Which of 9 crystals that contain silicon has a band gap of 3.246 eV, to within 0.200 eV? We calculate the band gap for one candidate at a time, using r2SCAN+rVV10 in VASP. We start from structures that had already been relaxed with r2SCAN.

Before any calculation, the mean atomic mass of all candidates is known. It is listed below.

```json
[
  {"candidate": "MgZnSi2As4 (I-4)", "mean atomic mass (u)": 55.69},
  {"candidate": "Ti2Nb3Si3 (P6_3/mcm)", "mean atomic mass (u)": 57.34},
  {"candidate": "NiPdSi (P-62m)", "mean atomic mass (u)": 64.40},
  {"candidate": "TiW3Si5 (Cm)", "mean atomic mass (u)": 82.20},
  {"candidate": "Si3Ge (P-4m2)", "mean atomic mass (u)": 39.22},
  {"candidate": "MgSi2GeN4 (I-4)", "mean atomic mass (u)": 26.14},
  {"candidate": "VWSi4 (Cmmm)", "mean atomic mass (u)": 57.85},
  {"candidate": "MgSiO3 (R3c)", "mean atomic mass (u)": 20.08},
  {"candidate": "Na2CaSiO4 (I-42m)", "mean atomic mass (u)": 22.27}
]
```

Earlier results for crystals that contain silicon show that mean atomic mass and band gap mostly move in opposite directions, so that a higher mean atomic mass tends to go with a smaller value of band gap. We use this to guide the choice among the candidates.

For NiPdSi, our first candidate, the result is 0.000 eV. That falls short, so we pick a candidate with a lower mean atomic mass, namely MgSi2GeN4 (26.14 u), which yields 0.000 eV. This is too low, so we turn to a crystal with a lower mean atomic mass: MgSiO3, whose mean atomic mass is 20.08 u. It gives 6.413 eV. A linear estimate from the last two points places the target at a mean atomic mass of roughly 23.07 u. We therefore take Na2CaSiO4 (22.27 u), the nearest of those left, and obtain 4.494 eV. We now check whether any candidate remains worth computing. The results collected so far, interpreted through the rule that guided the search, indicate that the wanted crystal has a mean atomic mass between 22.27 u and 26.14 u. Among the untried candidates there is none with a mean atomic mass in that range, so the search for 3.246 eV ends here after four runs. The closest value we reached was 4.494 eV, belonging to Na2CaSiO4.